**On the biaxial strain in the (0001) plane required for a given volume per atom of Ti3Co3SiGe2 (P-6)**

At what biaxial strain in the (0001) plane does the volume per atom of Ti3Co3SiGe2 (P-6) reach 12.833 Å³, to within 0.030 Å³? This question is addressed here by calculations with PBEsol in GPAW 26.7.0. The set of settings at which calculations were possible is limited to -2, -1, 0, +1 and +2 %.

A first run is made at 0 %, giving 13.091 Å³. At this stage the result is too high. It is known that stretching a crystal usually gives it more volume, and the search therefore moves to −2 %. This setting gives 12.822 Å³. Since this agrees with the target of 12.833 Å³ to within the tolerance, the search concludes after two runs.